We ask at which strain along [100] under uniaxial stress the Drude plasma energy of Sn (I4_1/amd) reaches 9.069 eV within 0.005 eV, and answer this with r2SCAN calculations in the unnamed code. We compute this quantity only at -3.6, -2.4, -1.2 and 0 %.

We start at 0 % and obtain 9.049 eV. Because the first run sits at an extreme setting and its value falls short of the target, every remaining candidate lies on one side. The next run uses −1.2 % and yields 9.066 eV. The result meets the tolerance, and no further runs are needed.